This search seeks the biaxial strain in the (110) plane for which RbLaTa2O7 (P4/mmm) has a density of 6.654 g/cm³, with a tolerance of 0.010 g/cm³. Each run is a PET-OMAD-S calculation performed in UPET. Within this study, a crystal can be evaluated at 0, +1, +2 and +3 % only.

The search begins at 0 %, where the result is 6.839 g/cm³. The result up to this point is too high. Given that stretching a crystal usually lowers its density, the setting +2 % is examined next. It gives 6.653 g/cm³. This value satisfies the tolerance, and the search therefore ends. Interpolated between the runs, the setting that gives exactly 6.654 g/cm³ lies near +1.99 %.